Lattice parameter a of WTe2 (P6_3/mmc) as a function of share of W replaced by Ti

We sought the share of W replaced by Ti at which the lattice parameter a of WTe2 (P6_3/mmc) reaches 3.5403 Å within 0.0020 Å, using r2SCAN+rVV10 calculations in the unnamed plane-wave code. Calculations are available only at the following settings: 0, 5.56, 12.5 and 25 %.

The first setting, 5.56 %, gives a value of 3.5530 Å.

This is too high, and since the direction of change is not yet known, a second run was made at 0 %. It gives 3.5391 Å.

This agrees with the target of 3.5403 Å within the tolerance, and the search ends after two runs.